Which of the films that contain gallium has the wanted band gap

Among 11 films that contain gallium, which has a band gap of 1.75 eV? We accept a deviation of 0.08 eV. The band gap comes from PBE calculations in CP2K 2026.2, one candidate at a time. The mean nearest-neighbour distance of every candidate is known from earlier calculations. The table lists them.

```
candidate        crystal structure                     film  mean nearest-neighbour distance (Å)
Ga2Au(111)                       –   7 Å, Ga at the surface                               2.6736
NbGaO4(100)                   Cmmm                   13.1 Å                               1.8933
Al3GaO6(100)                     –  12 Å, Ga at the surface                               1.8073
GaInSbAs(11-20)                R3m                    6.5 Å                               2.6186
Ga2AsP(11-20)                  R3m                    3.9 Å                               2.3541
GaInAu(111)                      –   7 Å, In at the surface                               2.7214
Ti2Al3Ga(001)                    –  12 Å, Ga at the surface                               2.7176
AlGa2AsPN(010)                   –   7 Å, As at the surface                               2.0616
GaAlAs2(110)                P4/mmm                   13.4 Å                               2.6165
LaGaCu(11-20)                    –   8 Å, Cu at the surface                               2.6812
ScAlGaN3(010)                 Imm2                    6.6 Å                               2.0913
```

In films that contain gallium, a larger mean nearest-neighbour distance tends to come with a smaller band gap. Earlier results show this, and it steers the next pick.

LaGaCu(11-20) is tried first. Its band gap is 0.00 eV. That is too low. So we take a crystal with a smaller mean nearest-neighbour distance: ScAlGaN3(010), at 2.0913 Å. It gives 1.89 eV. The result exceeds the target, so a larger mean nearest-neighbour distance is needed. Ga2AsP(11-20) has 2.3541 Å and gives 1.82 eV. So this crystal is the one. The search took three runs.